Target: a volume per atom of 17.50 Å³ for Li2InPd (F-43m), within 0.02 Å³. The setting varied is strain along [111] under uniaxial stress, and each run uses RPBE in SIESTA. No settings other than -2, -1, 0, +1 and +2 % are available for calculation.

At 0 %, the first result is 17.30 Å³. +1 % is chosen next because the value is too low and stretching a crystal usually gives it more volume. It gives 17.40 Å³. By a linear estimate the target lies at about +2.0 %. The nearest setting is +2 %, and it returns 17.50 Å³. That is close enough to 17.50 Å³, and the search finishes here.

All runs described above are listed below in the order in which they were carried out.

| strain (%) | volume per atom (Å³) |
|---|---|
| 0 | 17.30 |
| 1 | 17.40 |
| 2 | 17.50 |